## Biaxial strain in the (001) plane required for a target volume per atom in NbCo2 (cubic Laves)

A target volume per atom of 12.847 Å³, with a tolerance of 0.040 Å³, is set for NbCo2 (cubic Laves). The required biaxial strain in the (001) plane is located by calculations with PET-OMat-S in UPET 0.3.1. The available settings are limited to -3, -1.5, 0, +1.5 and +3 %.

A first run is made at 0 % and gives 12.646 Å³.

Because stretching a crystal usually gives it more volume, and the value so far is too low, the search was moved to +1.5 %. A value of 12.873 Å³ was found.

With 12.873 Å³ at +1.5 %, the target is reached.